Calculations with PBE+D3(BJ) in GPAW determine at which number of layers the ionisation energy of GaSe (P6_3/mmc) reaches 5.317 eV, to within 0.030 eV. Only the settings 1, 2, 3 and 4 layers can be computed.

Starting at 2 layers, the value is 5.495 eV. This is too high, and a single run does not show which way to go. A second run at 4 layers gives 5.238 eV. Since the target falls between the values at 2 layers and 4 layers, the run at 3 layers, between them, comes next and gives 5.327 eV. The result lies close enough to 5.317 eV, within the tolerance, and the search is complete.